# The in-plane stress of Sc2TeSe (P3m1) as a function of biaxial strain in the (0001) plane: work so far

We want to find the biaxial strain in the (0001) plane at which the in-plane stress of Sc2TeSe (P3m1) comes to −0.7 GPa, to within 0.2 GPa, using PBE+D3(BJ) calculations in the unnamed plane-wave code. The calculations can be done at -1.6, -0.8, +0.8 and +1.6 % and at no other settings.

The search begins at −1.6 %, with a result of −1.6 GPa. Our current value was too low. Physics helps here: more stretching needs more tensile stress. That fixes the side of the next setting, −0.8 %, and the run there gave −0.8 GPa. That result falls inside the tolerance, and the search ends after two runs.